Finding the share of Ti replaced by V that gives TiO2 (Pbca) a chosen lattice parameter a

At which share of Ti replaced by V does the lattice parameter a of TiO2 (Pbca) reach 5.236 Å, within 0.001 Å? Calculations with MACE-MPA-0 in MACE 0.3.16 answer the question. Calculations are available only at 0, 37.5, 50 and 87.5 %.

A first run at 37.5 % yields 5.222 Å. That is too low. To find out which way the value moves, a second run is made at 0 %, and it gives 5.209 Å.

On a straight line through the last two runs, the target falls at roughly 78 %. The next run is therefore at 87.5 %, which gives 5.236 Å. This meets the target of 5.236 Å within the tolerance, which ends the search.